The question is which of 15 crystals that contain aluminium has a volume per atom of 13.7 Å³, within 0.8 Å³. I calculated candidates one at a time using revPBE in VASP.

The table below lists the mean atomic mass of each candidate, which was already known.

```
candidate     structure  mean atomic mass (u)
Al2O3              R-3c                    20
Ti3AlC            Pm-3m                    37
AlP           CsCl type                    29
TiAl          CsCl type                    37
Al2Cu            P4/mmm                    39
AlCl          rock salt                    31
AlAs        zinc blende                    51
Al2O3               R-3                    20
AlHg        zinc blende                   114
AlRu          CsCl type                    64
ScAl          CsCl type                    36
ScAl3        Cu3Au type                    31
Al2Au      antifluorite                    84
AlN            wurtzite                    20
AlNi3        Cu3Au type                    51
```

The choice follows a trend seen earlier among crystals that contain aluminium, where a higher mean atomic mass mostly goes with a larger volume per atom.

The search starts at AlNi3, whose volume per atom is 11.6 Å³. Below the target, so I went to a higher mean atomic mass. AlRu (64 u) gives 13.7 Å³. That matches the target of 13.7 Å³ within the tolerance, so this crystal is the one, found after two runs.